# Finding the biaxial strain in the (001) plane that gives AlGa2InPN3 (Pm) a chosen volume per atom

At which biaxial strain in the (001) plane does the volume per atom of AlGa2InPN3 (Pm) come to 13.690 Å³, within 0.030 Å³? I used r2SCAN calculations in VASP to find out. My runs can be set up at -3, -2, -1 and 0 % and nowhere else.

My first run was at -2 %, and the result is 13.878 Å³. So far the value is too high. Since stretching a crystal usually gives it more volume, I moved to -3 %, which gives 13.711 Å³. That result lies close enough to the target of 13.690 Å³, and the search stops after two runs.